Using GPAW with PBEsol, we search for the biaxial strain in the (10-10) plane that gives ScB2 (P6/mmm) a density of 3.860 g/cm³, accepting any result within 0.010 g/cm³ of this value. The setup permits computations at -1.6, -0.8, 0, +0.8 and +1.6 %, and no further settings are included in the series.

We begin at 0 %, where the calculation yields 3.756 g/cm³. As the current result is too low and stretching a crystal usually lowers its density, the search continues on the side this indicates, with -0.8 %. That run gives 3.809 g/cm³. Fitting a straight line to the last two results suggests a setting of about -1.57 %. The run at -1.6 %, which is closest to this estimate, gives 3.864 g/cm³. That is close enough to the target, so the search stops at this point, having taken three runs.